This section searches 14 crystals of space group F-43m for a crystal with a band gap of 8.49 eV, to within 0.20 eV. Each candidate in turn is calculated in VASP 6.6.1 with G0W0@PBE. For the structures themselves, a prior relaxation with PBE was used.

Already available for all candidates is the mean atomic mass, listed in the following table.

```
candidate   mean atomic mass (u)
KNaNbSbO6                     37
CsLiCrO4                      37
CsKSnCl6                      56
CsLiMoO4                      43
BaSrHfTiO6                    55
RbSrLaTeO6                    54
TiSiO4                        23
BaTiSnPbO6                    61
SnSiO4                        35
BaCaYNbO6                     46
CsClO4                        39
RbClO4                        31
KSrLaWO6                      55
HfTiO4                        48
```

For crystals of space group F-43m, earlier results link a higher mean atomic mass to a smaller band gap in most cases. The choice of the next candidate follows this rule.

We begin with RbSrLaTeO6, which gives 5.07 eV. The result lies below the target. The next candidate therefore has a lower mean atomic mass, namely RbClO4 at 31 u, and gives 8.44 eV. Since this falls within the tolerance, the search is complete and this crystal is the answer.